# Finding the share of S replaced by Te that gives Cd4SeS3 (Cm) a chosen lattice parameter a

We want to find the share of S replaced by Te at which Cd4SeS3 (Cm) has a lattice parameter a of 15.42 Å, give or take 0.06 Å. To get there we run Stillinger-Weber calculations in LAMMPS. The settings we can run are 0, 33.3, 66.7 and 100 %, and those are the only ones available to us.

We begin at 100 %, which gives 16.65 Å. Starting at the edge of the available settings gave a value above what we want. Nothing lies past that edge, so the search can only continue inward, with 33.3 %. That run gives 15.82 Å. Putting a straight line through the last two results puts the target at roughly 1 %. The closest setting is 0 %, and there we get 15.39 Å. This result is close enough to the target of 15.42 Å, which ends the search.